## Which of the crystals of three elements has the required elastic constant C11

We seek, among 12 crystals of three elements, a crystal whose elastic constant C11 is 282.5 GPa to within 10.0 GPa. Each candidate is calculated in turn using PET-OMat-S in UPET 0.3.1.

The mean nearest-neighbour distance of each candidate is known from earlier calculations and is listed below.

```
candidate	structure	mean nearest-neighbour distance (Å)
MgAuSb	half-Heusler	2.8264
Ta2WMo3	P4/mmm	2.7694
Mg2HgAs2	P3m1	2.7523
HfSi2C3	P3m1	1.9446
Li2AgBi	Heusler	2.9235
TaSbS8	P422	2.2415
Al3Co4Si	R3	2.3379
PtSnS4	P-4m2	2.4638
CoIrSi4	R-3m	2.3376
Cd4TeSe3	P-43m	2.7197
NbMoN2	R-3m	2.1848
Co3Ni3Pd	R3	2.4651
```

The choice is guided by a trend seen in earlier results for crystals of three elements: a larger mean nearest-neighbour distance mostly comes with a lower elastic constant C11.

Start with MgAuSb. The result is 79.7 GPa. The result is below target, so a smaller mean nearest-neighbour distance is called for. Al3Co4Si has 2.3379 Å and comes out at 278.9 GPa. The result meets the target of 282.5 GPa, so this is the crystal that was looked for.